## Pressure needed for a given volume per atom in CdSe (zinc blende)

The aim is to find the pressure at which CdSe (zinc blende) has a volume per atom of 25.810 Å³, within 0.200 Å³. Method: r2SCAN in VASP. Runs are possible only at the following settings: 0, 2, 4, 6 and 8 GPa.

Starting at 0 GPa gives 28.979 Å³. The current value is too high. It is known that pressure lowers the volume per atom. This points to 2 GPa, and the run there gives 27.963 Å³. A straight line through the last two runs reaches the target at about 6.2 GPa. The nearest available setting is 6 GPa, which gives 26.385 Å³. The last two results, joined by a straight line, hit the target at about 7.5 GPa. A run at 8 GPa, the nearest setting, gives 25.747 Å³. That result is close enough to 25.810 Å³. The search stops after four runs.